The density of HfTiO4 (P-4m2) is to be brought to 7.8 g/cm³, within 0.1 g/cm³. The required pressure is found by runs with SevenNet-0, done in SevenNet 0.13.0. Available settings: 0, 5, 10 and 20 GPa. No other settings can be run.

A first run at 0 GPa gives 7.5 g/cm³. 10 GPa is chosen next. The reason is that the current value is too low and pressure raises the density. The run at 10 GPa gives 8.0 g/cm³. The target is placed at about 6.0 GPa by a straight line through the last two runs. The run at 5 GPa, the nearest setting, gives 7.8 g/cm³. With this, the tolerance is met after three runs. No further runs are made.

For reference, the runs are tabulated below in the sequence in which they were performed.

| pressure (GPa) | density (g/cm³) |
|---|---|
| 0 | 7.5 |
| 10 | 8.0 |
| 5 | 7.8 |